## A set elastic constant C13 sought among crystals of space group R3m

Task: find which of 9 crystals of space group R3m had an elastic constant C13 of 43.03 GPa, within 4.00 GPa. The elastic constant C13 was calculated with PBEsol in the unnamed plane-wave code, one candidate at a time.

Values of mean nearest-neighbour distance from earlier calculations, one per candidate:

| candidate | mean nearest-neighbour distance (Å) |
|---|---|
| Cd3Hg2Te5 | 2.8123 |
| In7Sb6As | 2.7799 |
| Cs2TiBr3Cl3 | 2.6931 |
| Al7Sb6As | 2.6184 |
| Ta2AlC | 2.3312 |
| B5SbAs3P | 2.0468 |
| Ca4In4Sb3As | 2.9102 |
| TiMoN2 | 1.9440 |
| In4CdSb4S | 2.7277 |

For crystals of space group R3m, earlier results showed mean nearest-neighbour distance and elastic constant C13 moving in opposite directions: where the mean nearest-neighbour distance was larger, the elastic constant C13 was mostly lower. The candidates were chosen accordingly.

First candidate: Ca4In4Sb3As. Its elastic constant C13 came out as 26.17 GPa.

The last result was below the target. Next was Cd3Hg2Te5, chosen for its smaller mean nearest-neighbour distance of 2.8123 Å, and it gave 28.09 GPa.

Linear estimate from the last two results: target at a mean nearest-neighbour distance of about 2.0505 Å. Closest remaining candidate was B5SbAs3P (2.0468 Å). Result: 41.38 GPa.

Its result lay within the tolerance, so this was the crystal looked for. The search ended after three runs.